Finding a match for a given Debye temperature in crystals that contain indium

Task: find which of 8 crystals that contain indium has a Debye temperature of 275.6 K, within 10.0 K. The Debye temperature is calculated for one candidate at a time, with MACE-MPA-0 in MACE. From earlier calculations, the volume per atom of every candidate is known. It is listed below.

```
candidate           volume per atom (Å³)
Na5InSe2S2 (P2_1)                  25.76
AlGaIn6Te7S (Cm)                   32.97
Al3InCd2O8 (R-3m)                  11.63
Zn3Al6In (P1)                      17.40
CaIn3 (Cu3Au type)                 26.45
LuScAlInO6 (R3)                    11.75
AlGa3In2As5P (Cm)                  25.08
ScAl2InN4 (Pm)                     12.74
```

Earlier results for crystals that contain indium show that a larger volume per atom mostly goes with a lower Debye temperature. This guides the choice.

1. The first run is on CaIn3. It gives 192.0 K.
2. The result is below target. We move to a smaller volume per atom and pick Na5InSe2S2 (25.76 Å³). Result: 201.9 K.
3. Too low, so we look for a smaller volume per atom. AlGa3In2As5P has 25.08 Å³. It gives 277.2 K.

The target was 275.6 K. This crystal meets it, so the search stops.